Sr2NbAlO6 (P4/mmm): solving for the strain along [001] under uniaxial stress at a wanted uniaxial stress

Target: uniaxial stress of Sr2NbAlO6 (P4/mmm) equal to 4.4 GPa within 0.5 GPa, varying strain along [001] under uniaxial stress. Method PBEsol, code Quantum ESPRESSO 7.5. Only -2, -1, +1 and +2 % can be run, and nothing in between.

Starting at +1 % gives 2.3 GPa. Current result: too low. More stretching needs more tensile stress, so the correction points one way, and +2 % is the next run. It gives 4.4 GPa. This meets the target within the tolerance. Total: two runs.